# The minimum direct gap of crystals that contain lead: looking for a match

Here, 14 crystals that contain lead are candidates for a minimum direct gap of 1.500 eV, with a tolerance of 0.060 eV. Their minimum direct gaps are calculated singly with PBE, run in ABINIT 10.8.3, until one fits. The table below lists the candidates together with their mean nearest-neighbour distance, as obtained in earlier calculations.

```
candidate                  mean nearest-neighbour distance (Å)
HfPbO3 (cubic perovskite)                                2.250
PbTiO3 (P4mm)                                            1.990
Au2PbS3 (Cc)                                             2.380
PbTiO3 (Amm2)                                            1.984
PbSe (P6_3/mmc)                                          3.007
ZnPbTe2 (P-4m2)                                          2.828
BaTi2PbO6 (P4/mmm)                                       2.154
CdPbSe2 (P3m1)                                           2.757
TiAl2PbO6 (I-42m)                                        1.986
Li2PbTeO6 (R3)                                           1.994
TlPbI3 (cubic perovskite)                                3.436
Pb2SbPO6 (Fm-3m)                                         2.025
CdPbS2 (P3m1)                                            2.641
CaTi2PbO6 (I4mm)                                         1.975
```

The choice of candidates is guided by a trend seen in earlier results for crystals that contain lead, in which a larger mean nearest-neighbour distance is mostly accompanied by a smaller minimum direct gap.

1. For ZnPbTe2, the first crystal examined, the result is 1.272 eV.
2. Since the value is too low, the next candidate should have a smaller mean nearest-neighbour distance. CdPbS2, with 2.641 Å, gives 1.898 eV.
3. A linear estimate from the last two results gives a mean nearest-neighbour distance of about 2.760 Å. CdPbSe2 is nearest among those left. Its mean nearest-neighbour distance is 2.757 Å, and it gives 1.480 eV.

The result identifies this crystal as the one sought, which concludes the search.